Using PBEsol in VASP, we search for the biaxial strain in the (001) plane that gives VPtSiGe (Pm) a mean nearest-neighbour distance of 2.4805 Å, within 0.0020 Å. The settings available for the runs were -3, -1.5, 0, +1.5 and +3 %, and no others.

The search begins at 0 %, with a result of 2.4624 Å. The value so far is too low. Since stretching a crystal usually moves its atoms apart, the next setting should lie on the side that corrects this, so we try +1.5 %, which gives 2.4737 Å. A linear estimate from the last two runs puts the target near +2.4 %, so we run at +3 %, the closest setting available, and get 2.4802 Å. With this result inside the tolerance, we can stop the search.